This search runs through 14 crystals of four elements one at a time, calculating the shear modulus with PBE in the unnamed code, until one gives 128 GPa within 5 GPa.

The table lists the mean nearest-neighbour distance of every candidate, taken from earlier calculations.

```
candidate   structure  mean nearest-neighbour distance (Å)
Li4GeCS6           Cm                                 2.10
Cs4PtRhF12      P-3m1                                 2.23
Rb3KHg2O4        Amm2                                 2.30
VMnB2O6           R-3                                 1.52
Y2Al3In3N8       Cmm2                                 2.05
Al2Ga2AsP3       Fmm2                                 2.39
Si2GeSn3C6         Cm                                 1.98
La2NiSnO6      P2_1/c                                 2.16
Zn2Cd4TeS5       P3m1                                 2.49
MgPb2Te2Se      P-3m1                                 3.06
Li2TaPO6          R-3                                 1.80
ScAl3In2N6         Cm                                 1.98
Sc4AlInN6          C2                                 2.18
Sc3Zn2GaO8       R-3m                                 2.04
```

Among crystals of four elements, a larger mean nearest-neighbour distance has mostly gone with a lower shear modulus in earlier results. The search uses this as a guide.

1. First, Al2Ga2AsP3 is calculated. Result: 47 GPa.
2. This is too low, so the next candidate has a smaller mean nearest-neighbour distance: Li2TaPO6, with 1.80 Å. It gives 125 GPa.

This crystal is the one sought, and the search stops after two runs.